To see at which biaxial strain in the (001) plane ScAlN2 (P-4m2) attains an elastic constant C11 of 310 GPa, within 2 GPa, we run a sequence of calculations with PBEsol in Quantum ESPRESSO. We should keep in mind that runs can only be made at the following settings: -2.4, -1.6, -0.8 and 0 %.

Starting at 0 %, we find 297 GPa. The first run used a setting at one end of the available range, and its value came out too low. Only settings on one side remain, so the next run uses -1.6 %. It gives 315 GPa.

If we draw a straight line through the last two points, it meets the target near -1.16 %. We take -0.8 %, the closest setting we have, and obtain 306 GPa. Between the neighbouring settings -1.6 % and -0.8 % the result passes the target of 310 GPa, yet neither run falls within the tolerance. The best we have is -0.8 %, which gives 306 GPa. If we interpolate linearly, the target corresponds to about -1.16 %.